# Memo: share of Bi replaced by Sb needed to reach a target density of states near the Fermi level for AlNi2Bi (Pmn2_1)

To find the share of Bi replaced by Sb that brings the density of states near the Fermi level of AlNi2Bi (Pmn2_1) to 0.387 states/eV per atom (within 0.007 states/eV per atom), a series of LDA calculations was run in VASP. Only the following settings can be checked: 0, 25, 50, 75 and 100 %.

A first calculation at 25 % returns 0.447 states/eV per atom.

A second point is needed to find the direction, as the value is too high. At 75 % it is 0.389 states/eV per atom. The result meets the target (0.387 states/eV per atom) within tolerance. Search complete.